**SnSe (single layer): the biaxial strain in its plane required for a given band gap**

Calculations with PBE in GPAW were used to find the biaxial strain in its plane at which SnSe (single layer) has a band gap of 1.04 eV, within 0.02 eV. Runs can only be carried out at the following settings: 0, +1.2, +2.4 and +4.8 %.

A first run was made at 0 % and gave 0.93 eV.

Since the first run already used an extreme setting and its value came out too low, the search could only continue in one direction. The next run was made at +1.2 %, which gave 1.04 eV.

With this result the target of 1.04 eV is reached within the tolerance, and the search was ended after two runs.